**Dependence of the work function of TiGa6W (C2/m) on thickness of a film with (010) faces**

This section determines the thickness of a film with (010) faces for which the work function of TiGa6W (C2/m) is 4.31 eV within 0.01 eV. All runs use PBE in VASP. Runs are available at 3.8, 5.7, 7.6 and 9.5 Å and at no intermediate or further settings.

The first calculation is done at 3.8 Å and gives 4.02 eV. With the first run at the edge of the range giving too low a value, the search could only move in one direction. 7.6 Å was therefore used next and gave 4.34 eV. The target lies between the results at 3.8 Å and 7.6 Å, so the next run is at 5.7 Å, between them. It gives 4.31 eV. The result is within the tolerance, which ends the search. In total, three runs were needed.